Calculations with PBE0@PBE in GPAW were run on one candidate at a time to find which of 9 crystals of four elements had a band gap of 1.63 eV, within 0.20 eV. Before these calculations, the structures had been relaxed with r2SCAN. The candidates and their known mean atomic mass were as follows.

| candidate | structure | mean atomic mass (u) |
|---|---|---|
| Ba2YTaO6 | Fm-3m | 64.1 |
| CaLi2SiO4 | I-42m | 18.3 |
| CaMgHN | Imma | 19.8 |
| GaIn2AsP2 | Cm | 72.7 |
| AlGaIn4N6 | Cm | 53.3 |
| Sr2Ca2As2O | Cmm2 | 60.2 |
| Zr2Pb4Sb2O13 | Imm2 | 69.7 |
| AlIn5As4P2 | Pmm2 | 80.2 |
| ZrSi2GeO8 | P3 | 29.0 |

Earlier results for crystals of four elements showed that those with a higher mean atomic mass mostly had a smaller band gap. This guided the choice of candidates.

The first candidate was Sr2Ca2As2O, with a band gap of 2.70 eV. Being too high, the value called for a crystal with a higher mean atomic mass. Zr2Pb4Sb2O13, at 69.7 u, was chosen and gave 3.25 eV. Zr2Pb4Sb2O13 went against the expected trend, moving the result away from the target. Since mean atomic mass did not account for this alone, the search continued. To bring the value down toward the target, AlIn5As4P2 was taken next for its higher mean atomic mass of 80.2 u. The result was 1.58 eV. The search ended with AlIn5As4P2, which gave 1.58 eV and met the target of 1.63 eV.